Goal: find the pressure at which ScInCdO4 (R3m) has a band gap of 1.41 eV, give or take 0.01 eV. Method: PBEsol in the unnamed code. The runs are limited to the following settings: 0, 2.5, 5, 7.5 and 10 GPa.

Run 1 at 0 GPa comes out at 1.25 eV. First run: an extreme setting, and the value is too low. There is nothing further out in that direction, so the search moves the other way. 5 GPa gives 1.33 eV.

A linear estimate gives about 10.0 GPa. The closest available setting is 10 GPa, with 1.41 eV. This one is inside the tolerance, and the search ends with three runs.